The question here is at which pressure the mean nearest-neighbour distance of Ti2NiPdSi4 (Pm) reaches 2.397 Å, within 0.001 Å. I answered it with PBEsol calculations in the unnamed code. We were limited to runs at 0, 1.5, 3 and 4.5 GPa.

The first run, at 0 GPa, gives 2.403 Å.

So far the result is too high. Since pressure usually brings the atoms closer together, the next setting should be 1.5 GPa. The run with 1.5 GPa gives 2.397 Å. This result is within the tolerance of the target. The search ends here.